**Finding the pressure at which Li2Sn2C3 (R3m) reaches a set lattice parameter c**

Aim of these runs: find the pressure at which the lattice parameter c of Li2Sn2C3 (R3m) comes to 27.303 Å within 0.030 Å. Method: PET-OMat-S, program: UPET 0.3.1. Runs are possible at 0, 2, 4 and 6 GPa only, so I have to work with those points.

First run at 0 GPa: 27.658 Å. The value so far is too high. Since pressure usually shortens the lattice parameters, I moved to 4 GPa, which gives 27.301 Å. Close enough to 27.303 Å. I stop the search after two runs. For exactly 27.303 Å, interpolation between the runs gives a setting of about 3.98 GPa.